### Screening crystals that contain zirconium for a target elastic constant C44

Calculations with UPET at the PET-MAD-S 1.6 level were carried out candidate by candidate to find which of 12 crystals that contain zirconium has an elastic constant C44 of 75 GPa within 6 GPa.

The formation energy of each candidate is known from earlier calculations and is listed in the following table.

| candidate | formation energy (eV/atom) |
|---|---|
| MgZr4GeC2 (P-6m2) | -0.754 |
| ZrN (rock salt) | -1.978 |
| Zr2Hf3N5 (R-3m) | -1.939 |
| LiZrPb2 (P4/nmm) | -0.240 |
| Zr2RuB (P6_3/mmc) | -0.297 |
| ZrHf2C2N (P3m1) | -1.452 |
| ZrSi5N8 (I-4) | -1.163 |
| Zr3C2 (P-3m1) | -0.880 |
| Zr2RuSi (P6_3/mmc) | -0.346 |
| Zr3HfN4 (R-3m) | -1.966 |
| Zr2Ta (P3m1) | 0.142 |
| Zr7Nb2 (P-6m2) | 0.071 |

For crystals that contain zirconium, earlier results indicate that the elastic constant C44 is mostly lower where the formation energy is higher. We use this to guide the choice.

1. A first calculation for ZrHf2C2N gives 179 GPa.
2. The value lies above the target, and the next candidate, Zr7Nb2, has a higher formation energy of 0.071 eV/atom. It yields 25 GPa.
3. On a linear estimate, the target should be met at a formation energy near -0.423 eV/atom. Zr2RuSi, with a formation energy of -0.346 eV/atom, is the nearest of the remaining crystals and gives 75 GPa.

This matches the target of 75 GPa within the tolerance, so this crystal is the one in question.